Here we want to know what biaxial strain in the (001) plane brings the volume per atom of CaPd2As2 (I4/mmm) to 18.290 Å³, within a tolerance of 0.040 Å³. Each step is a calculation with r2SCAN using GPAW. Keep in mind that runs can only be done at the following settings: -4.5, -3, -1.5 and 0 %.

As a first run, we take 0 %. This gives 19.006 Å³. So far the value is too high. Since stretching a crystal usually gives it more volume, the next setting should lie on the side this points to, so we try -3 %. It gives 18.500 Å³. A straight line through the last two runs reaches the target at about -4.2 %. The nearest available setting is -4.5 %, which gives 18.279 Å³. That is within the tolerance of the target, so the search is finished.